The question considered is which of 10 crystals that contain titanium reaches a formation energy of −1.99 eV/atom, with a tolerance of 0.06 eV/atom. The formation energy is computed candidate by candidate, with r2SCAN+D3(BJ) in GPAW. The volume per atom of each candidate is known from earlier calculations and is listed below.

| candidate | volume per atom (Å³) |
|---|---|
| HfTi3Se8 (P-3m1) | 22.6 |
| Hf3TiS8 (P2/m) | 21.5 |
| TiTe3 (P2_1/m) | 26.9 |
| TiN2O6F2 (P-3m1) | 10.6 |
| TiAs2O6F2 (P-3m1) | 13.6 |
| ZrTiTe4 (P2/m) | 28.6 |
| TiSnSe4 (P-3m1) | 24.1 |
| TiSb2O6F2 (P-3m1) | 13.6 |
| TiP2O6F2 (P-3m1) | 12.4 |
| TiPtTe4 (P2/m) | 26.6 |

For crystals that contain titanium, earlier results indicate that volume per atom and formation energy mostly rise together. Candidates with a larger volume per atom are therefore expected to have a higher formation energy.

1. The search starts with TiTe3, which gives −0.58 eV/atom.
2. As the result exceeds the target, the next candidate should have a smaller volume per atom. TiAs2O6F2, with 13.6 Å³, yields −1.99 eV/atom.

The search therefore ends with this crystal, having required two runs in total.